There are 12 crystals that contain niobium to choose from, and the goal is a shear modulus of 87.3 GPa within 2.0 GPa. Candidates are calculated in turn with PET-OMat-S in UPET. The table lists the formation energy for each candidate, as obtained in earlier calculations.

| candidate | structure | formation energy (eV/atom) |
|---|---|---|
| TiNbAl2 | I4/mmm | -0.3917 |
| Ti2TaNbRu4 | P4/mmm | -0.4937 |
| NbCrRu4N6 | P-3m1 | 0.2016 |
| Nb3Co3Si2Ge | P-6 | -0.5470 |
| Hf2Nb2CrN5 | I4/mmm | -1.1709 |
| TaNbMo2P4 | Imm2 | -0.7932 |
| NbVC2 | P-6 | -0.0189 |
| Hf2Ta2NbCN4 | Cm | -1.2234 |
| Ta4Nb3MoC6 | Pm | -0.5299 |
| Nb4AlGaC2 | P-6m2 | -0.5420 |
| NbGaCo2 | P4/mmm | -0.2105 |
| NbC | rock salt | -0.5202 |

Earlier results for crystals that contain niobium show that those with a higher formation energy mostly have a lower shear modulus. That guides the choice of the next candidate.

Starting with TaNbMo2P4, the calculated shear modulus is 127.6 GPa.

The result is above the target, so I moved to a crystal with a higher formation energy, namely NbVC2 at -0.0189 eV/atom. It gives 94.9 GPa.

A linear estimate from the last two points places the target near a formation energy of 0.1611 eV/atom. The nearest candidate left is NbCrRu4N6 (0.2016 eV/atom), which gives 70.9 GPa.

The closest we got was 94.9 GPa for NbVC2. Based on the computed values and the rule the search followed, the formation energy we are looking for should lie between -0.0189 eV/atom and 0.2016 eV/atom. There is no untried candidate in that range, so the search stops here.